At which thickness of a film with (100) faces does the mean nearest-neighbour distance of Hf4ZnAu (C2/m) come to 2.8793 Å, to within 0.0030 Å? We answer this question with PBEsol calculations in GPAW. Runs may be carried out at 5.7, 11.4, 17 and 22.7 Å, and at no other settings.

At 17 Å, the initial run gives 2.8744 Å.

The value falls short of the target, but one run does not tell us which way to proceed. We therefore try 22.7 Å, which gives 2.8810 Å. This lies within the tolerance of the target, and the search ends here after two runs.